Among 13 crystals that contain arsenic, one with a mean nearest-neighbour distance of 2.165 Å within 0.030 Å is sought. Candidates are calculated one after another using PBE+D3(BJ) in Quantum ESPRESSO 7.5. The mean atomic mass of each candidate is already known and is listed below.

| candidate | mean atomic mass (u) |
|---|---|
| Na2Be2SbAs (P-6m2) | 43 |
| Mg3As2 (P-3m1) | 45 |
| SrPbAsBr (Pmm2) | 112 |
| SrCdAsBr (Pmm2) | 89 |
| K2Be2SbAs (P-6m2) | 49 |
| AlB5As3N3 (C2) | 29 |
| LaAs (rock salt) | 107 |
| CaBe2As2 (P-3m1) | 42 |
| AlAsPN (P-6m2) | 37 |
| NaAsNF (R3m) | 33 |
| As2Se3 (R-3m) | 77 |
| Li2Be2SbAs (P-6m2) | 38 |
| InAuAsCl (P3m1) | 106 |

Earlier results for crystals that contain arsenic show that those with a higher mean atomic mass mostly have a larger mean nearest-neighbour distance. This trend guides the choice of candidates.

The first candidate is InAuAsCl, with a mean nearest-neighbour distance of 2.613 Å. A result above the target calls for a crystal with a lower mean atomic mass. The next candidate, As2Se3 (77 u), gives 2.659 Å. For As2Se3, the value departs from the target rather than approaching it. The mean atomic mass thus accounts for only part of the variation, and further candidates are needed. As the result exceeds the target, the next candidate has a lower mean atomic mass. This is AlAsPN, at 37 u, which gives 2.168 Å. With its result inside the tolerance, this crystal is the one sought, and no further candidates are examined.